## Finding a suitable density among crystals that contain sulfur

The question addressed here is which of 12 crystals that contain sulfur reaches a density of 5.7 g/cm³, allowing a deviation of 0.1 g/cm³. Candidates were calculated singly with PBE in the unnamed code.

The mean atomic mass is available for all candidates and is tabulated here.

| candidate | structure | mean atomic mass (u) |
|---|---|---|
| Tl2S3 | P4/mmm | 101 |
| CdHgS2 | P4/mmm | 94 |
| TaInS3 | cubic perovskite | 78 |
| AgPdS3 | cubic perovskite | 62 |
| CuAuS3 | P4mm | 71 |
| LiS4 | P4/mmm | 27 |
| Zn3Se2S | Cmc2_1 | 64 |
| Be3S2 | Imm2 | 18 |
| GaTlS3 | P6_3/mmc | 74 |
| LiBeS3 | P4mm | 22 |
| ZnCd3SO | P4/mmm | 75 |
| Sc2S | R-3m | 41 |

Earlier results for crystals that contain sulfur show that those with a higher mean atomic mass mostly have a higher density. This tendency guides the choice of the next candidate.

1. For CuAuS3, the first candidate, the calculated density is 5.5 g/cm³.
2. As the result falls short of the target, the search moves to a higher mean atomic mass. The next candidate, GaTlS3 (74 u), yields 5.5 g/cm³.
3. The next candidate is TaInS3, selected for its higher mean atomic mass of 78 u, since the previous value was too low. Its result is 5.7 g/cm³.

This crystal meets the target within the tolerance and is the one sought.